### Searching point defects in crystals that contain nitrogen for a target change in volume per atom

Which of 13 point defects in crystals that contain nitrogen has a change in volume per atom of 3.8 %, within 0.2 %? Each candidate is calculated in turn. The calculations use PET-MAD-S 1.6 in UPET 0.3.1. The table below shows the distance to the site's neighbours for each candidate. These values come from earlier calculations.

| candidate | crystal structure | defect | mean distance to neighbours (Å) |
|---|---|---|---|
| Nb2CN | R-3m | 12.5% Ti | 2.187 |
| YSc2N3 | C2/c | 16.7% C | 2.347 |
| TaNb3N4 | P-6m2 | Hf-doped, cell of 24 atoms | 2.258 |
| AlGa2N3 | P3m1 | 8.33% O | 2.010 |
| YSc6N7 | C2/m | 7.14% S | 2.458 |
| Zr2NbN3 | P-3m1 | S-doped, cell of 24 atoms | 2.506 |
| YSc2InN4 | I-4m2 | Zr-doped, cell of 32 atoms | 2.265 |
| W4MoN5 | P-6m2 | B-doped, cell of 40 atoms | 2.215 |
| Zr2HfN3 | P-3m1 | 12.5% Na | 2.347 |
| ZrTa2N3 | P-6m2 | 16.7% Cl | 2.841 |
| Ta3Nb3V2N8 | P3m1 | 12.5% B | 2.295 |
| Ti2Nb2CN3 | I4/mmm | Ta-doped, cell of 32 atoms | 2.157 |
| Hf2Ta2CN3 | P-6m2 | W-doped, cell of 32 atoms | 2.275 |

The candidates are point defects in crystals that contain nitrogen. For such point defects in crystals that contain nitrogen, earlier results link a larger distance to the site's neighbours with a larger change in volume per atom in most cases. The choice relies on this link.

The first candidate is Zr2HfN3 with 12.5% Na. Its change in volume per atom comes out at −0.1 %. This lies below the target. The search moves to a larger distance to the site's neighbours. The candidate is S-doped Zr2NbN3 (2.506 Å), and it gives 3.8 %. That is the crystal looked for. No further candidates are needed.